Among 13 crystals that contain barium, we seek one with a band gap of 2.4 eV, allowing a deviation of 0.1 eV. Each candidate is calculated separately with AM05, using SIESTA. The table below shows the formation energy of every candidate, as known from earlier calculations.

```
candidate                  formation energy (eV/atom)
BaSr2Hf3O9 (P-3m1)                            -3.5405
BaCa3S4 (Pm-3m)                               -2.1138
Ba2Hf4SnPbO12 (Pmm2)                          -3.1017
BaTi2PbO6 (P4/mmm)                            -2.8019
BaNbO3 (cubic perovskite)                     -2.9691
Ba3Sn2O7 (I4/mmm)                             -2.3312
Ba2ZrTiO6 (P4mm)                              -3.3520
BaPb3 (Cu3Au type)                            -0.4388
BaSr2Hf3O9 (P4/mmm)                           -3.5417
Ba2NiMoO6 (Fm-3m)                             -2.2956
Ba3N (P6_3/mcm)                               -0.4556
Ba2ScTaO6 (P4/mmm)                            -3.3561
BaPb (Cmcm)                                   -0.6652
```

Among crystals that contain barium, earlier results indicate that a higher formation energy mostly goes with a smaller band gap, so the search was steered by the formation energy of each candidate.

1. For BaTi2PbO6, the first crystal tried, the result is 1.8 eV.
2. The result is too low. A crystal with a lower formation energy is chosen next, namely Ba2ZrTiO6, with -3.3520 eV/atom, and the calculation gives 2.3 eV.

This crystal is the one that was looked for, and the search stopped here.